## Adjusting pressure to obtain a given mean nearest-neighbour distance for HfTiSe4 (P-4m2)

The aim is to find, by calculation with PBE in CP2K, the pressure for which the mean nearest-neighbour distance of HfTiSe4 (P-4m2) equals 2.6155 Å within 0.0020 Å. Calculations are available at 0, 2, 4 and 6 GPa and at no other settings.

Starting at 4 GPa gives a value of 2.6086 Å.

The value so far is too low. Since pressure usually brings the atoms closer together, the next setting is 2 GPa, which gives 2.6209 Å.

Between 2 GPa and 4 GPa, two adjacent settings, the target of 2.6155 Å is passed, but both results miss it by more than the tolerance. Of these, 2 GPa comes nearest, at 2.6209 Å. Linear interpolation places the target at about 2.9 GPa.